**Finding the strain along [0001] under uniaxial stress that gives Sc2InN3 (P-3m1) a chosen static permittivity**

At what strain along [0001] under uniaxial stress does the static permittivity of Sc2InN3 (P-3m1) come to 39.20, within 0.30? I answered this with r2SCAN calculations in the unnamed plane-wave code. The calculations were limited to the settings -2, -1, 0, +1 and +2 %. Any answer therefore refers to one of these values rather than to a point in between.

I started at 0 %, which gives 41.50.
The result is too high, and a second point is needed to know which way to go. At -2 % the value is 39.35.
The result is within the tolerance of the target, so the search finished after two runs.